Which of these 12 crystals that contain boron has a formation energy of -2.655 eV/atom, within 0.070 eV/atom? The formation energy is calculated for one candidate at a time with r2SCAN+D4 in VASP. We have the volume per atom for all candidates from earlier calculations. They are listed here.

| candidate | structure | volume per atom (Å³) |
|---|---|---|
| GaBN2 | P-4m2 | 8.38 |
| GaBAsP | P3m1 | 16.71 |
| InB3Sb4 | P-43m | 21.93 |
| GaBAs2 | P-4m2 | 17.77 |
| GaBP2 | P-4m2 | 15.48 |
| AgBO2 | I-42d | 9.18 |
| B6P | R-3m | 8.65 |
| GaBSb2 | P-4m2 | 22.95 |
| B6As | R-3m | 9.16 |
| AlB2AsP2 | I-4m2 | 14.95 |
| B12AsP | R3m | 8.90 |
| LiBO2 | I-42d | 7.08 |

We can use a trend seen before in crystals that contain boron: a larger volume per atom mostly comes with a higher formation energy. It points to the next candidate.

First up is GaBP2, with a formation energy of -0.282 eV/atom. Since the result is too high, we turn to LiBO2, which has a smaller volume per atom (7.08 Å³). It gives -2.638 eV/atom. So the answer is LiBO2, with -2.638 eV/atom against a target of -2.655 eV/atom.